The task: find the biaxial strain in the (001) plane that gives ScInSiGeO7 (P1) an in-plane stress of 2.396 GPa, within 0.200 GPa. We calculate with r2SCAN in VASP. We can run the calculation only at -1, -0.5, +0.5 and +1 %.

Run one uses -1 % and yields -2.464 GPa.

Physics points the way here: more stretching needs more tensile stress. With the value too low, we pick +0.5 %. The result is 1.215 GPa.

Fit a straight line to the last two points. It predicts the target at about +0.98 %. At +1 %, the nearest setting, we obtain 2.370 GPa.

That is close enough to 2.396 GPa, and we stop here after three runs.